### Selecting from crystals of four elements by minimum direct gap

Using GPAW with WC, the workflow calculates the minimum direct gap of 13 crystals of four elements one by one until it finds a value of 1.24 eV, within 0.10 eV. Before these calculations, the crystal structures had been relaxed with a different method, r2SCAN.

Each candidate's mean atomic mass is already known and serves as a guide. The values are listed below.

| candidate | structure | mean atomic mass (u) |
|---|---|---|
| Cs2ZrI3Br3 | R3m | 108.6 |
| Nb2VSbO10 | Pm | 37.0 |
| MgHgTeSe | R3m | 107.9 |
| LaScAl2O6 | P-3m1 | 33.4 |
| K2GaBO4 | F-43m | 27.8 |
| AlIn2AsP2 | Imm2 | 65.6 |
| CuCSN | P6_3mc | 30.4 |
| Mg6TeSe3S2 | P3m1 | 47.9 |
| Nb2VPO10 | Pm | 30.6 |
| Ca2TiSnO6 | P4/mmm | 34.3 |
| SiGeN2O | P2_1 | 28.9 |
| SrCaTi2O6 | Amm2 | 31.9 |
| BaSr2Ti3O9 | P4/mmm | 40.0 |

The choice is guided by earlier results for crystals of four elements, where the minimum direct gap is mostly smaller when the mean atomic mass is higher.

The first calculation, for SiGeN2O, yields 3.90 eV.

With the last result too high, MgHgTeSe is chosen next for its higher mean atomic mass of 107.9 u. Its calculation gives 0.22 eV.

Since the result lies below the target, a crystal with a lower mean atomic mass is taken next: AlIn2AsP2, at 65.6 u, which gives 0.93 eV.

A straight line through the last two results puts the target at a mean atomic mass of about 47.1 u. Of the remaining candidates, Mg6TeSe3S2 comes closest with 47.9 u, and it gives 1.27 eV.

After four runs, Mg6TeSe3S2 gives 1.27 eV, close enough to 1.24 eV to end the search.